Among 12 crystals that contain europium, one with an elastic constant C33 of 163.5 GPa, within 5.0 GPa, is sought. Each candidate gets its own SevenNet-l3i5 calculation in SevenNet 0.13.0. Formation energy of each candidate, from earlier calculations:

\begin{tabular}{lr}
\hline
candidate & formation energy (eV/atom) \\
\hline
LiEuO2 (R-3m) & -2.30 \\
NaEuZn2 (P4/mmm) & -0.06 \\
EuAl9CoPd (P-6m2) & -0.44 \\
NaEuCd2 (P4/mmm) & -0.19 \\
EuSiN2 (P3m1) & -0.68 \\
NaEuTl2 (P4/mmm) & -0.27 \\
Eu3In2O5F2 (I4/mmm) & -2.44 \\
Eu3Te2S (P-3m1) & -1.81 \\
Eu2TeS (P4/mmm) & -1.82 \\
Eu2TeSe (R-3m) & -1.84 \\
Eu2Sc2As2C (P-6m2) & -0.66 \\
EuAl9PdRh (P-6m2) & -0.50 \\
\hline
\end{tabular}

For crystals that contain europium, earlier calculations found a lower elastic constant C33 mostly where the formation energy is higher. The next candidate is picked on that basis.

NaEuZn2 is calculated first and gives 28.0 GPa. That is below the target, so the next candidate should have a lower formation energy: LiEuO2, whose formation energy is -2.30 eV/atom. It gives 165.4 GPa. The calculation for LiEuO2 gives 165.4 GPa, which meets the target. Total: two runs.